# Identification of a crystal with the required electron affinity among films that contain niobium

Sought is the crystal among 13 films that contain niobium with an electron affinity of 3.17 eV, within 0.10 eV. The electron affinity is calculated one candidate at a time with PBE in CP2K. Prior to these calculations, the structures had been relaxed with PBEsol.

For each candidate, the band gap from previous calculations is shown in the table below.

```
candidate         crystal structure    film  band gap (eV)
NaNbO3(11-20)                   R3c   5.5 Å          3.353
YNbO4(010)                     C2/c   5.5 Å          4.083
NbGaO4(010)                    Cmmm  10.0 Å          1.657
ScNbO4(100)                  Pmn2_1   6.8 Å          2.478
YNbSN2(11-20)                 P-6m2   3.6 Å          1.389
LiNbO3(11-20)                   R-3   7.8 Å          3.781
NbAlO4(100)                    C2/m  17.4 Å          3.164
NbSiC2(11-20)                P6_3mc   6.4 Å          0.511
NbNO(001)                    P2_1/c  10.2 Å          1.603
Li2TaNbO6(11-20)                R-3   7.7 Å          2.779
LaNbSi2O8(100)                I-4m2  10.3 Å          2.428
Na2TaNbO6(11-20)                R-3   5.5 Å          3.483
Li2NbBiO6(11-20)                R-3   7.8 Å          1.047
```

Earlier results for films that contain niobium show that those with a larger band gap mostly have a smaller electron affinity. This is used to guide the choice of candidates.

The search starts with Li2TaNbO6(11-20), for which 4.27 eV is obtained. The result is too high. LiNbO3(11-20), whose band gap is larger at 3.781 eV, follows and gives 3.19 eV. The target of 3.17 eV is met by LiNbO3(11-20) at 3.19 eV after two runs.